Calculations at the LDA level in VASP are used here to find, one by one, which of 10 gallium vacancies has a defect formation energy of 7.06 eV, within 0.30 eV. Each candidate's outward shift of the neighbours, taken from earlier calculations, appears in the following table.

| candidate | crystal structure | defect | mean outward shift of neighbours (Å) |
|---|---|---|---|
| Ga3SbAsP | P3m1 | Ga vacancy (next to 1 As and 3 Sb), cell of 23 atoms | −0.366 |
| AlGa3Sb4 | R3m | Ga vacancy (site 1 of 3), cell of 31 atoms | −0.303 |
| GaP | zinc blende | Ga vacancy, cell of 31 atoms | −0.166 |
| Ga2O3 | R-3c | Ga vacancy, cell of 39 atoms | 0.148 |
| Ga2SbAs | P-4m2 | Ga vacancy (next to 4 As), cell of 23 atoms | −0.203 |
| GaAlN2 | P3m1 | Ga vacancy, cell of 35 atoms | 0.165 |
| AlGaInAs3 | Pmm2 | Ga vacancy, cell of 23 atoms | −0.311 |
| MgGaInO4 | R3m | Ga vacancy, cell of 27 atoms | 0.141 |
| GaAlP2 | P-4m2 | Ga vacancy, cell of 31 atoms | −0.167 |
| GaInO3 | R3c | Ga vacancy, cell of 39 atoms | 0.170 |

The choice of candidates draws on earlier results for gallium vacancies, in which those with a larger outward shift of the neighbours mostly show a higher defect formation energy.

For the first candidate, the Ga vacancy in AlGaInAs3, the defect formation energy comes out at 3.23 eV. The value lies below the target. A candidate with a larger outward shift of the neighbours is needed. The Ga vacancy in GaP, at −0.166 Å, gives 4.42 eV. From the last two results, a straight line points to an outward shift of the neighbours of about 0.156 Å. Closest to that is the Ga vacancy in Ga2O3, with 0.148 Å, which gives 9.88 eV. Since the result is too high, the Ga vacancy in MgGaInO4 is chosen next for its smaller outward shift of the neighbours of 0.141 Å, and it gives 9.77 eV. Closest so far is the Ga vacancy in GaP, at 4.42 eV. Based on the results and the search rule, the wanted outward shift of the neighbours lies between −0.166 Å and 0.141 Å, but none of the candidates still untried falls there. The search is therefore closed without a match.